**GeBi4Te7 (P-3m1): finding the strain along [11-20] under uniaxial stress that gives the wanted band gap**

Goal: a band gap of 0.30 eV for GeBi4Te7 (P-3m1), within 0.01 eV, by adjusting the strain along [11-20] under uniaxial stress. Calculations: rev-vdW-DF2, Quantum ESPRESSO 7.5. I have 0, +1.2, +2.4 and +3.6 % to choose from when setting up runs, and nothing in between.

I began with 0 % and got 0.40 eV.

Since the starting setting was already an extreme one and the result was too high, I could only move in one direction. The next run, with +2.4 %, gives 0.31 eV.

This lies within the tolerance, which ends the search after two runs.